The question is which volume per atom brings the pressure of W (fcc) to -19.2 GPa, with a tolerance of 2.0 GPa. It is answered with revPBE calculations in the unnamed code. No runs can be made at settings other than 15.283, 15.948, 16.612 and 17.941 Å³.

The first run, at 16.612 Å³, gives 0.0 GPa.
So far the result is too high. It is known that a smaller volume means a higher pressure. This points to 17.941 Å³ as the next setting, and it gives -18.3 GPa.
This meets the target within the tolerance. The search ends after two runs.